Using UPET 0.3.1 and PET-MAD-S 1.6, we search for the biaxial strain in the (0001) plane at which Li2NbBiO6 (R-3) reaches a strain normal to the plane of 0.9 % within 0.1 %. Calculations are available only at the following settings: -1, -0.5, +0.5 and +1 %.

A first calculation at +1 % returns -1.0 %. Recall that a crystal that is stretched in a plane usually gets thinner across it. The value so far being too low, the next run takes -0.5 %, and the result is 0.4 %. Drawing a straight line through the last two points gives an estimate of about -1.04 %. We run the nearest setting, -1 %, and get 0.9 %. Since this result is within the tolerance of the target, no further run is needed.